The question here is at which thickness of a film with (001) faces the ionisation energy of AlN (rock salt) reaches 4.946 eV, within 0.009 eV. Calculations with PBE in CP2K are used to answer it. Calculations are available only at the following settings: 4, 6.1, 8.1 and 10.1 Å.

At 10.1 Å, the first run gives 4.764 eV. The opening run was placed at the edge of the range of settings. Its result fell short of the target, which leaves only the settings on one side to explore. Moving to 6.1 Å gives 4.853 eV. Since the last step helped but fell short, we take a further step to 4 Å, which gives 4.944 eV. At 4 Å we obtain 4.944 eV, which meets the target. The search needed three runs.